I search 13 crystals that contain gallium for a density of 4.9 g/cm³, allowing 0.1 g/cm³. One candidate at a time, I compute the density with GFN1-xTB in tblite. I use the known mean atomic mass of the candidates, given in the following table.

| candidate | structure | mean atomic mass (u) |
|---|---|---|
| AlGa3SbAs2P | Cm | 67 |
| Al2Ga4SbP5 | Cm | 51 |
| AlGa4SbAs4 | R3m | 73 |
| Ga5SbAs4 | R3m | 77 |
| AlGa7As6N2 | R3 | 62 |
| Ga4As2PN | Pm | 59 |
| AlGa2P3 | P3m1 | 43 |
| Al2GaBAs4 | P-42m | 54 |
| Al2Ga3As5 | Cm | 64 |
| AlGa2InP4 | P222 | 51 |
| Al3Ga2InAs3P3 | Cm | 54 |
| Al3Ga3AsP5 | Cm | 43 |
| GaIn3AsP3 | R3m | 73 |

In earlier results for crystals that contain gallium, the density is mostly higher when the mean atomic mass is higher. This tells me which candidate to try.

First I calculate AlGa2P3: 3.2 g/cm³. The value is too low, so the next candidate is AlGa3SbAs2P, with a higher mean atomic mass of 67 u. It yields 4.6 g/cm³. The result is below the target. Next I try AlGa4SbAs4, whose mean atomic mass is higher (73 u), and obtain 4.9 g/cm³. This crystal meets the requirement, and the search ends.